### Biaxial strain in the (100) plane as a means of setting the density of TaO2F (P4_2/mmc)

At which biaxial strain in the (100) plane does the density of TaO2F (P4_2/mmc) attain 6.602 g/cm³, within a tolerance of 0.010 g/cm³? This question is addressed by PBEsol calculations in VASP. The available runs are restricted to settings of -2.4, -1.6, -0.8 and 0 %.

We begin at -2.4 %, which gives 6.707 g/cm³. The current value is too high. As stretching a crystal usually lowers its density, the appropriate next setting is -0.8 %, for which the calculation returned 6.506 g/cm³.

The straight line through the preceding two runs meets the target at roughly -1.56 %. At the nearest available setting, -1.6 %, the result is 6.605 g/cm³. This falls within the tolerance, and the search is accordingly concluded.